Biaxial strain in the (0001) plane and the in-plane stress of Mg2ZnO3 (P-3m1)

The target is an in-plane stress of 4.4 GPa for Mg2ZnO3 (P-3m1), within 1.0 GPa. To find the biaxial strain in the (0001) plane that gives it, runs with r2SCAN in the unnamed code were made. For this search, the permitted settings are -2.4, -1.2, +1.2 and +2.4 % and no others.

With the first setting, +2.4 %, the value is 8.7 GPa. So far the value is too high. Since more stretching needs more tensile stress, the next setting lies on the side that corrects this, and +1.2 % gives 4.6 GPa. This meets the target: at +1.2 %, the value is 4.6 GPa, after two runs in total.